## Finding the thickness of a film with (0001) faces at which Au (hcp) has the desired mean nearest-neighbour distance

The aim is to find the thickness of a film with (0001) faces at which the mean nearest-neighbour distance of Au (hcp) comes to 2.7936 Å, within 0.0030 Å. Calculations with EAM in LAMMPS 22 Jul 2025 are used for this. The runs are restricted to the settings 4.8, 7.2, 9.6 and 12 Å. Intermediate values cannot be computed.

The initial run at 7.2 Å gives a value of 2.7591 Å.

The value is too low, but a single run does not indicate the direction. A second run at 9.6 Å gives 2.7780 Å.

Moving in the same direction, the next run is made at 12 Å, since the last step fell short. The result is 2.7943 Å.

Since this is within the tolerance, the search is closed, having taken three runs in total.